This problem asks for the biaxial strain in the (001) plane that brings the minimum direct gap of SiGe3 (P-4m2) to 0.734 eV, within 0.005 eV. Each run is a PBE calculation in GPAW 26.7.0. The geometries used here come from a relaxation carried out beforehand with PBEsol. Only the settings -3, -2, -1 and 0 % are available for the runs.

The search begins at -1 %, where the result is 0.778 eV. This value is too high. Since a single run does not show in which direction to move, a second run is made at -2 %. It gives 0.816 eV. Drawing a straight line through the last two points puts the target near +0.2 %. The next run is therefore made at 0 %, the nearest available setting, and gives 0.735 eV. The result agrees with the target of 0.734 eV within the tolerance, so the search is complete after three runs.